Determination of the strain along [111] under uniaxial stress that yields a target volume per atom in SiGe5N8 (F-43m)

For SiGe5N8 (F-43m), the strain along [111] under uniaxial stress is sought that yields a volume per atom of 9.887 Å³, with a tolerance of 0.020 Å³. Answers are obtained from PBEsol calculations carried out with Quantum ESPRESSO 7.5. The set of settings at which runs were possible comprises 0, +1.5, +3 and +4.5 % and no others.

The search starts at +4.5 % and returns 10.013 Å³. The current value is too high. As stretching a crystal usually gives it more volume, the appropriate next setting is +3 %, for which the calculation returned 9.897 Å³. The value thus meets the target of 9.887 Å³ within the stated tolerance, and the search ends here after two runs.